This section asks which share of S replaced by Te gives S (P3_121) a band gap of 0.9 eV, within 0.1 eV. Each run is a PBE+D3(BJ) calculation in VASP. Runs can be carried out at 0, 33.3, 66.7 and 100 % but not in between or beyond these settings.

We start at 100 %, which gives 0.0 eV. With the first run already at an end of the range and its value too low, there was just one direction left to go. Moving that way to 66.7 % gave 0.5 eV. A linear estimate from the last two results puts the target near 40 %. We therefore run at 33.3 %, the closest available setting, and obtain 0.9 eV. This meets the tolerance, and the search ends here, having taken three runs in total.